# Selection of films with (11-20) faces by surface energy

Question: which of 11 films with (11-20) faces has a surface energy of 0.284 J/m², within 0.050 J/m²? Method: PET-MAD-S 1.6 in UPET 0.3.1, one candidate per run.

For each candidate, the mean nearest-neighbour distance is known from earlier calculations. The values follow.

| candidate | crystal structure | film | mean nearest-neighbour distance (Å) |
|---|---|---|---|
| InCuSeS(11-20) | R3m | 6.0 Å | 2.3435 |
| TiCu(11-20) | WC type | 4.1 Å | 2.5764 |
| CaZn2As2(11-20) | P-3m1 | 6.3 Å | 2.5571 |
| MgZn2CdS4(11-20) | P3m1 | 5.9 Å | 2.3188 |
| AlCu(11-20) | WC type | 7.0 Å | 2.4794 |
| AlIn4As5(11-20) | R3m | 4.2 Å | 2.5365 |
| ZnGeN2(11-20) | R3m | 9.7 Å | 1.8426 |
| MgZn2Te3(11-20) | P3m1 | 4.4 Å | 2.5994 |
| Zn2HgTe2Se(11-20) | P3m1 | 8.6 Å | 2.5652 |
| Pb5Te3Se2(11-20) | R-3m | 8.9 Å | 2.9595 |
| SnPb4Te5(11-20) | R-3m | 4.5 Å | 3.0068 |

Among films with (11-20) faces, those with a larger mean nearest-neighbour distance mostly have a lower surface energy. The search uses this as a guide.

Starting with AlIn4As5(11-20) gives 0.508 J/m².

Too high. MgZn2Te3(11-20) is chosen next for its larger mean nearest-neighbour distance of 2.5994 Å. The result is 0.292 J/m².

This crystal is the one sought. The search ends.